# Pressure required for a given product of resistivity and mean free path of Ag (P6_3/mmc)

Question: at which pressure does the product of resistivity and mean free path of Ag (P6_3/mmc) reach 8.462 ×10⁻¹⁶ Ω m², within 0.010 ×10⁻¹⁶ Ω m²? Calculations with PBEsol in the unnamed plane-wave code are used to answer it. Runs are possible only at the following settings: 0, 2.5, 5 and 7.5 GPa.

Starting point: 0 GPa, with a result of 8.536 ×10⁻¹⁶ Ω m². The first run used the outermost setting and gave a value that is too high. Only settings on one side remain, so the next run uses 2.5 GPa. It gives 8.456 ×10⁻¹⁶ Ω m². That lies within the tolerance, so no further run is needed. Total: two runs.